Out of 11 films with (100) faces, which has an ionisation energy of 5.845 eV, within 0.080 eV? I computed candidates one after another with PBEsol in VASP 6.6.1. Earlier calculations give the mean nearest-neighbour distance of each candidate:

```
candidate	crystal structure	film	mean nearest-neighbour distance (Å)
YSc3In2N6(100)	C2/m	9.8 Å	2.145
Ag2S(100)	Cmcm	9.3 Å	2.411
In3SbP2(100)	I-4m2	8.6 Å	2.580
Ga2InAs2P(100)	Imm2	4.0 Å	2.385
Hf2SO3(100)	–	10 Å, S at the surface	2.090
Al2Ga2InP5(100)	Imm2	7.8 Å	2.357
Al5Sb3As2(100)	I-4m2	4.2 Å	2.505
Pb2SeS(100)	P4/nmm	8.6 Å	2.786
Ga2AsP(100)	P-4m2	17.7 Å	2.381
Sn3PbO8(100)	Cmmm	10.2 Å	2.045
BaTa2O6(100)	Pbam	12.2 Å	2.004
```

The choice uses a trend from earlier results for films with (100) faces: where the mean nearest-neighbour distance is larger, the ionisation energy is mostly lower.

Starting with YSc3In2N6(100): 4.193 eV. Fell short. Next, BaTa2O6(100), whose mean nearest-neighbour distance is smaller at 2.004 Å, gives 5.868 eV. That is the one, so no further candidates need to be checked.